Among 9 films with (100) faces, I look for one with a minimum direct gap of 2.03 eV, within 0.06 eV, calculating one candidate at a time with r2SCAN in the unnamed plane-wave code. We already have the mean nearest-neighbour distance for every candidate from earlier calculations. They are:

```
candidate,crystal structure,film,mean nearest-neighbour distance (Å)
ZnCd2S3(100),C2,12.0 Å,2.38
SrS3(100),Aea2,6.7 Å,2.30
TeO2(100),P2_12_12_1,6.4 Å,1.87
Zn2GeSnAs4(100),I-4,14.4 Å,2.45
Mg2Cd2HgTeSe4(100),C2,9.7 Å,2.57
BaAgSeF(100),P4/nmm,4.3 Å,2.59
Sr2Ca2Bi2O(100),Imm2,9.6 Å,2.72
ZnP2(100),Pna2_1,4.6 Å,2.22
BeAg2SnS4(100),I-4,11.3 Å,2.22
```

For films with (100) faces, earlier results show the minimum direct gap mostly falling as the mean nearest-neighbour distance rises. I use this to pick the next candidate.

For SrS3(100), the first candidate, the minimum direct gap comes out at 1.47 eV.

The result falls short, so a crystal with a smaller mean nearest-neighbour distance comes next. For ZnP2(100) (2.22 Å) I get 2.05 eV.

This lies within the tolerance, so the search ends with this crystal after two runs.